Search among crystals that contain iron for a target transverse speed of sound

A transverse speed of sound of 1.496 km/s, within 0.060 km/s, is looked for among 15 crystals that contain iron. Candidates are calculated singly with SevenNet-0 in SevenNet 0.13.0. Values of mean nearest-neighbour distance, known for each candidate from previous calculations, are summarised in the following table.

| candidate | mean nearest-neighbour distance (Å) |
|---|---|
| GaFeCo2 (Heusler) | 2.478 |
| MnFeNiPd (P4mm) | 2.480 |
| Fe2CoPd (P-6m2) | 2.594 |
| Fe4Ni5Pt (P2/m) | 2.474 |
| Ti2GaFeCo2 (Cmcm) | 2.467 |
| Fe2Co5Ni3 (P3m1) | 2.419 |
| BeFeCoSi (F-43m) | 2.329 |
| HfFePb (P-62m) | 2.745 |
| FeNi2Pt12 (I4/m) | 2.707 |
| Fe3Co2Ni7 (P-4m2) | 2.481 |
| FeSnBi2O6 (R3) | 2.139 |
| YFeNiPt3 (P-6m2) | 2.664 |
| La2ScFeO6 (P-6m2) | 2.105 |
| MnFeCo2 (P4mm) | 2.401 |
| Fe3Pt (Cu3Au type) | 2.645 |

Earlier results for crystals that contain iron show that those with a larger mean nearest-neighbour distance mostly have a lower transverse speed of sound. This was used to guide the choice of candidates.

The search is started with Fe3Pt. Its transverse speed of sound is found to be 1.599 km/s. Too high a value is found, so the search moves to a larger mean nearest-neighbour distance. For YFeNiPt3, with 2.664 Å, 1.896 km/s is obtained. The rule of thumb is not followed by YFeNiPt3, whose result lies further from the target. Other factors than the mean nearest-neighbour distance must play a part, and the search is continued. Since the value is too high, a larger mean nearest-neighbour distance is looked for. HfFePb (2.745 Å) is chosen and gives 1.456 km/s. This crystal matches the target of 1.496 km/s within the tolerance and is taken as the result of the search.